# Adjusting the biaxial strain in the (001) plane to reach a wanted density in CuBiO2 (P2_1/m)

Our target is a density of 8.09 g/cm³ for CuBiO2 (P2_1/m), with a tolerance of 0.01 g/cm³. The quantity to vary is the biaxial strain in the (001) plane. Calculations are done with PBEsol in ABINIT 10.8.3. Only the settings -2.25, -1.5, -0.75 and 0 % are available for the calculations.

We begin at 0 %. The result is 7.96 g/cm³. Physics helps here: stretching a crystal usually lowers its density. The current value is too low. So we move to −1.5 %. Its result is 8.04 g/cm³. A linear estimate from the last two runs gives about −2.44 %. The nearest setting we can use is −2.25 %. There the value is 8.09 g/cm³. The result agrees with the target 8.09 g/cm³ within the tolerance. We stop after three runs.